What strain along [001] under uniaxial stress gives ZrHfO4 (I4_1/a) the transverse strain we want?

We want the strain along [001] under uniaxial stress at which ZrHfO4 (I4_1/a) has a transverse strain of 0.105 %, to within 0.020 %, and we find it with PET-OMat-S calculations in UPET. The choice is limited to the settings that can actually be calculated, namely -2.4, -1.2, +1.2 and +2.4 %.

We start at +2.4 % and get −0.223 %. With the current value too low, we can use a simple physical fact. A crystal that is stretched in one direction usually shrinks across it. Following this, the search moves to −1.2 % and obtains 0.119 %. That is within the tolerance, so the search ends here after two runs.